Here the task is to tune the biaxial strain in the (100) plane until the strain normal to the plane of BaTiO3 (P4mm) is 0.504 %, within 0.100 %. The runs are done with PBEsol in ABINIT. The settings you can choose from are -1.5, -0.75, +0.75 and +1.5 %, and nothing in between can be run.

Our first run is at +1.5 %. The result is -0.985 %. The current value is too low. We know that a crystal that is stretched in a plane usually gets thinner across it. That points to -0.75 % as the next setting, and it gives 0.513 %. This is within the tolerance, so the search ends here. For exactly 0.504 %, interpolating between the runs gives a setting of about -0.736 %.